Question: for which biaxial strain in the (10-10) plane is the volume per atom of Al7InN8 (P3m1) equal to 10.77 Å³, within 0.03 Å³? I settle it with calculations at the PBEsol level in VASP. I can only carry out calculations at -2, -1, 0, +1 and +2 % and at no other setting.

The first run, at 0 %, gives 11.04 Å³. The result is too high. I know that stretching a crystal usually gives it more volume, so the next setting is -1 %. It gives 10.90 Å³. I draw a straight line through the last two results. It meets the target near -1.9 %, so I run at -2 %, the closest setting, and get 10.76 Å³. With this I have met the target of 10.77 Å³ after three runs.